Crystals of the CsCl type: selection by bulk modulus

Target: a bulk modulus of 280.35 GPa, within 9.00 GPa. Candidates: 12 crystals of the CsCl type. Each is calculated in turn with PBE, using GPAW.

Each candidate's mean nearest-neighbour distance, as found in earlier calculations, is given in the table.

| candidate | mean nearest-neighbour distance (Å) |
|---|---|
| LaHg | 3.40 |
| NbV | 2.74 |
| CdAg | 2.93 |
| NiB | 2.18 |
| LaZn | 3.26 |
| TiAg | 2.84 |
| AlIr | 2.61 |
| RuSi | 2.55 |
| TaNb | 2.87 |
| SrHg | 3.49 |
| CsRb | 5.10 |
| LiAu | 2.72 |

In earlier results for crystals of the CsCl type, mean nearest-neighbour distances and bulk moduli mostly move in opposite directions. A larger mean nearest-neighbour distance thus suggests a lower bulk modulus.

1. Starting with RuSi, the calculation gives 251.89 GPa.
2. The value falls short of the target, so the choice moves to a smaller mean nearest-neighbour distance. NiB (2.18 Å) gives 278.36 GPa.

This matches the target of 280.35 GPa, so this crystal is the one sought. The search ends after two runs.